Find the biaxial strain in the (001) plane at which Sc3InN4 (Pm-3m) has a mean nearest-neighbour distance of 2.2508 Å, within 0.0030 Å. The runs use PBE in VASP. We may compute the crystal at -2.4, -1.6, -0.8 and 0 % and at no other setting.

A first run at -0.8 % yields 2.2675 Å. The value is too high. We know that stretching a crystal usually moves its atoms apart, so -2.4 % is the setting to try, and it yields 2.2310 Å. By a straight line through the last two runs, the target lies at about -1.53 %. Running -1.6 %, the closest available, yields 2.2492 Å. This matches 2.2508 Å within the tolerance, which ends the search.

The table below collects each run in turn, from first to last.

| strain (%) | mean nearest-neighbour distance (Å) |
|---|---|
| -0.8 | 2.2675 |
| -2.4 | 2.2310 |
| -1.6 | 2.2492 |